Identification of a crystal with a specified minimum direct gap among crystals of space group R3m

This search concerns 11 crystals of space group R3m, of which one with a minimum direct gap within 0.100 eV of 2.635 eV is to be found. Each candidate is evaluated separately in VASP with r2SCAN. The table below lists the mean nearest-neighbour distance of the candidates, as determined in earlier calculations.

| candidate | mean nearest-neighbour distance (Å) |
|---|---|
| Ga6InN7 | 1.9552 |
| WSiSn2O8 | 1.7557 |
| Tl3Se3N | 2.4618 |
| Au3AsS3 | 2.2796 |
| AlHgAsSe | 2.4583 |
| RbClO3 | 1.8049 |
| Cd3PbSe4 | 2.6919 |
| Al3GaInP5 | 2.3790 |
| AlIn6Sb7 | 2.8001 |
| AlCdSbSe | 2.5549 |
| HfPbO3 | 2.1106 |

For crystals of space group R3m, earlier results indicate that the minimum direct gap is mostly smaller where the mean nearest-neighbour distance is larger. The candidates are chosen on this basis.

A first calculation for Tl3Se3N gave a minimum direct gap of 0.388 eV. As the last result is too low, Ga6InN7, with a smaller mean nearest-neighbour distance (1.9552 Å), was calculated next and gave 1.058 eV. To bring the value up, the next pick had a smaller mean nearest-neighbour distance. It was WSiSn2O8, whose mean nearest-neighbour distance was 1.7557 Å, and the result was 2.628 eV. With this result inside the tolerance, the search among the crystals was concluded after three runs.